**Which biaxial strain in the (0001) plane gives the wanted volume per atom for ZrS2 (CdI2 type)**

The question was which biaxial strain in the (0001) plane brings the volume per atom of ZrS2 (CdI2 type) to 21.461 Å³, give or take 0.030 Å³. I answered it with PET-OMat-S+D3(BJ) runs in UPET. We can only run it at -1.5, -1, -0.5 and 0 %.

At 0 %, the result was 21.822 Å³. The value so far is too high. We know that stretching a crystal usually gives it more volume. So I tried -0.5 % next. It gives 21.654 Å³. From the last two runs, a linear estimate gives roughly -1.07 %. So I ran -1 %, the nearest setting. That gave 21.470 Å³. This lies within the tolerance of the target. The search took three runs.

For reference, this is the full list of runs in the order they were done.

| strain (%) | volume per atom (Å³) |
|---|---|
| 0 | 21.822 |
| -0.5 | 21.654 |
| -1 | 21.470 |